In this example we had 9 crystals that contain mercury and wanted to find one with an elastic constant C13 of 74.1 GPa, within 2.0 GPa. We calculated the elastic constant C13 with SevenNet-0 in SevenNet, one candidate at a time. Before starting, we collected the mean nearest-neighbour distance of every candidate from earlier calculations, as shown in the following table.

| candidate | mean nearest-neighbour distance (Å) |
|---|---|
| Ba2Ca2Zn3HgO8 (P4/mmm) | 2.170 |
| Hg4TeSe3 (P3m1) | 2.729 |
| ZnCd2HgTe4 (P3m1) | 2.803 |
| NaAuHg (P-6m2) | 2.991 |
| Be3HgSeS3 (P3m1) | 2.200 |
| Hg3TeS2 (P3m1) | 2.630 |
| HgPbTeSe (R3m) | 2.851 |
| Cu5HgSbO6 (P-31c) | 1.977 |
| GaHgSn2O6 (R3) | 2.081 |

Among crystals that contain mercury, a larger mean nearest-neighbour distance had mostly gone together with a lower elastic constant C13 in earlier results. This pattern helped us decide which candidate to try.

We began with ZnCd2HgTe4 and obtained an elastic constant C13 of 25.5 GPa. Since the value was too low, the next candidate needed a smaller mean nearest-neighbour distance. We took Ba2Ca2Zn3HgO8 (2.170 Å), which gave 25.4 GPa. The result for Ba2Ca2Zn3HgO8 moved away from the target, against the rule of thumb. So the mean nearest-neighbour distance was not all that mattered. We continued the search. We were below the target. Following the rule of thumb, we tried Cu5HgSbO6, whose mean nearest-neighbour distance of 1.977 Å is smaller. The result was 104.7 GPa. The last two results defined a straight line, which met the target at a mean nearest-neighbour distance of about 2.051 Å. We chose GaHgSn2O6 (2.081 Å) as the closest match and obtained 73.5 GPa. This was the crystal we had been looking for, so the search stopped here.